Finding the biaxial strain in the (0001) plane that gives InAg2AuPd (R3m) a target volume per atom

Target: a volume per atom of 17.304 Å³ for InAg2AuPd (R3m), give or take 0.030 Å³. The setting to find is the biaxial strain in the (0001) plane. Calculations are done with r2SCAN in VASP 6.6.1. The available settings are -3.6, -2.4, -1.2 and 0 %. There are no runs at any other setting.

The first calculation, at −1.2 %, yields 17.740 Å³. Current value: too high. The physics says that stretching a crystal usually gives it more volume, so the next setting is −2.4 %, and it yields 17.537 Å³. Draw a straight line through the last two points: it hits the target near −3.8 %. We take −3.6 %, the closest setting, and get 17.324 Å³. That is within the tolerance, so the search stops here.

The table below repeats each run from the text above, in chronological order.

```
strain (%)  volume per atom (Å³)
−1.2                      17.740
−2.4                      17.537
−3.6                      17.324
```